### Control of band gap in SiO2 (rutile) by biaxial strain in the (001) plane

This section searches for the biaxial strain in the (001) plane that gives SiO2 (rutile) a band gap of 5.063 eV, with a tolerance of 0.020 eV. All runs use PBEsol, as implemented in VASP 6.6.1. The available settings are limited to 0, +0.8, +1.6 and +2.4 %.

A first calculation at 0 % gives 5.318 eV.

Settings on only one side remain after the first run, at an extreme setting, returned a value that is too high. Running +1.6 % next gives 5.063 eV. With this result inside the tolerance, the search is complete after two runs.